### Adjusting share of P replaced by Sb to reach a target volume per atom in InP (zinc blende)

For InP (zinc blende), the share of P replaced by Sb is varied until the volume per atom comes to 28.5 Å³ within 0.4 Å³, with each run calculated by PBEsol in VASP. At present, the calculations can be carried out at 0, 25, 50, 75 and 100 % only.

Starting at 0 %, the calculation gives 25.4 Å³. Too low at the extreme setting means the remaining settings are all on one side. The next run uses 25 % and returns 27.6 Å³. Not far enough yet. Continuing in the same direction to 50 % gives 29.8 Å³. Neither 25 % nor 50 % is close enough, although these neighbouring settings give results on either side of 28.5 Å³. Of the two, 25 % is closer, at 27.6 Å³. A linear estimate between them reaches the target at roughly 35 %.

For reference, all runs carried out so far are collected here in the order they were made.

| share replaced (%) | volume per atom (Å³) |
|---|---|
| 0 | 25.4 |
| 25 | 27.6 |
| 50 | 29.8 |